This section searches 11 crystals of two elements for a minimum direct gap of 3.3 eV, with a tolerance of 0.2 eV. The minimum direct gap is calculated for each candidate in turn, with PBE+D3 in Quantum ESPRESSO.

Earlier calculations provide the formation energy for all candidates, shown in the table.

```
candidate	structure	formation energy (eV/atom)
SiO2	P3_221	-2.811
Bi2Te3	R-3m	-0.241
Li2Se	antifluorite	-1.328
MgCl2	R-3m	-1.981
AlN	P6_3/mmc	-1.354
GeO2	rutile	-1.677
GeO2	I4_1/amd	-1.609
La2O3	P-3m1	-3.440
SiO2	P4_12_12	-2.802
SiO2	rutile	-2.690
GeO2	P3_121	-1.644
```

Earlier results for crystals of two elements show that those with a higher formation energy mostly have a smaller minimum direct gap. This guides the choice of the next candidate.

1. Starting with La2O3, the minimum direct gap comes out at 4.0 eV.
2. Since the value is too high, the search turns to a higher formation energy, choosing SiO2 (P3_221) (−2.811 eV/atom). It gives 6.1 eV.
3. The result for SiO2 (P3_221) moved away from the target, against the rule of thumb, so the formation energy is not all that counts. The search continues. To bring the value down, a crystal with a higher formation energy is chosen: AlN, at −1.354 eV/atom. It gives 3.4 eV.

Since the value is within the tolerance, this crystal is the answer, and no further crystals need to be checked.